Among 14 crystals of space group Cmmm that contain oxygen, we look for one with a density of 8.711 g/cm³, to within 0.100 g/cm³. Each candidate is calculated in turn with PBE, using GPAW 26.7.0. For every candidate we already have the mean atomic mass, and the table gives it.

| candidate | mean atomic mass (u) |
|---|---|
| SiTeO4 | 36.61 |
| ZrSiO4 | 30.55 |
| TaBiO4 | 75.65 |
| Ge3SnO4 | 50.07 |
| Ba2ZrHfS3O3 | 68.86 |
| Zn2SeO | 56.43 |
| HfSnO4 | 60.20 |
| TiSnO4 | 38.43 |
| Ba2SrHf3O9 | 69.45 |
| RhIrO4 | 59.85 |
| ZrSnO4 | 45.66 |
| TiNb3O8 | 37.88 |
| Ba3Ti2SnO9 | 51.36 |
| VGeO4 | 31.26 |

In earlier results for crystals of space group Cmmm that contain oxygen, the mean atomic mass and the density mostly rise together: a higher mean atomic mass tends to come with a higher density. This informs which candidate we take.

1. For Ba2ZrHfS3O3, the first candidate, the density is 5.603 g/cm³.
2. The value falls short, so we go to TaBiO4, whose mean atomic mass of 75.65 u is higher. We obtain 8.647 g/cm³.

This crystal satisfies the requirement, and we can stop after two runs.